Biaxial strain in the (111) plane as a handle on the volume per atom of BaTaO3 (cubic perovskite)

Which biaxial strain in the (111) plane gives BaTaO3 (cubic perovskite) a volume per atom of 14.0 Å³, within 0.1 Å³? Calculations with PBE in CP2K will tell us. Here the choice is fixed in advance: a run is possible at -1.5, 0, +1.5 and +3 % and at no other setting.

Our first run is at +3 %, and it returns 14.4 Å³. We are too high at this point. The physics helps here: stretching a crystal usually gives it more volume. So we move to +1.5 %, and that gives 14.2 Å³. Put a straight line through the last two results and it crosses the target around 0.0 %. The closest setting on offer is 0 %, which gives 13.9 Å³. Here the result is inside the tolerance, and the search is done after three runs.